Using rVV10 in the unnamed code, candidates among 13 crystals of three elements are calculated one by one until one has a mean nearest-neighbour distance within 0.0400 Å of 2.1423 Å.

For all candidates, the mean atomic mass is given below:

```json
[
  {"candidate": "SnAsBr", "structure": "P3m1", "mean atomic mass (u)": 91.18},
  {"candidate": "ZnSn3O4", "structure": "Pmm2", "mean atomic mass (u)": 60.69},
  {"candidate": "NbPtSe4", "structure": "P2/m", "mean atomic mass (u)": 100.64},
  {"candidate": "WMoO6", "structure": "P2_1/m", "mean atomic mass (u)": 46.97},
  {"candidate": "PtSeO", "structure": "P3m1", "mean atomic mass (u)": 96.68},
  {"candidate": "W2MoS6", "structure": "P3m1", "mean atomic mass (u)": 72.89},
  {"candidate": "GeSnS2", "structure": "P4mm", "mean atomic mass (u)": 63.86},
  {"candidate": "TaSi2C3", "structure": "P3m1", "mean atomic mass (u)": 45.53},
  {"candidate": "Ga2IN", "structure": "P-6m2", "mean atomic mass (u)": 70.09},
  {"candidate": "Bi2SeO5", "structure": "Aem2", "mean atomic mass (u)": 72.12},
  {"candidate": "CrBN2", "structure": "P-6m2", "mean atomic mass (u)": 22.71},
  {"candidate": "Hf2TeSe3", "structure": "Cm", "mean atomic mass (u)": 120.25},
  {"candidate": "SrSnBr4", "structure": "P4/nmm", "mean atomic mass (u)": 87.66}
]
```

Since earlier results for crystals of three elements mostly pair a higher mean atomic mass with a larger mean nearest-neighbour distance, this trend directs the search.

Candidate one, Ga2IN, has a mean nearest-neighbour distance of 2.4668 Å.

That is too high, so a crystal with a lower mean atomic mass comes next: WMoO6, with a mean atomic mass of 46.97 u. It gives 1.7911 Å.

From the last two results, a linear estimate points to a mean atomic mass of about 58.99 u. Of the remaining crystals, ZnSn3O4, at 60.69 u, is nearest. It gives 2.1408 Å.

Here the crystal meets the target of 2.1423 Å, and no further candidates need checking.